Finding the biaxial strain in the (001) plane that gives MgZn3S4 (Pmm2) a target minimum direct gap

This search looks for the biaxial strain in the (001) plane that brings the minimum direct gap of MgZn3S4 (Pmm2) to 2.548 eV, to within 0.010 eV, using r2SCAN calculations in Quantum ESPRESSO 7.5. The crystal structures were relaxed beforehand with a different method, PBE. Runs are available only at the following settings: 0, +1, +2 and +3 %.

The initial run is made at 0 % and gives 2.786 eV.

With the first run at an end of the range and its value too high, only one direction is left to explore. The workflow continues with +1 %: 2.715 eV.

The last two runs define a straight line that meets the target at about +3.4 %. The nearest possible setting, +3 %, yields 2.554 eV.

The target of 2.548 eV is met within the tolerance after three runs.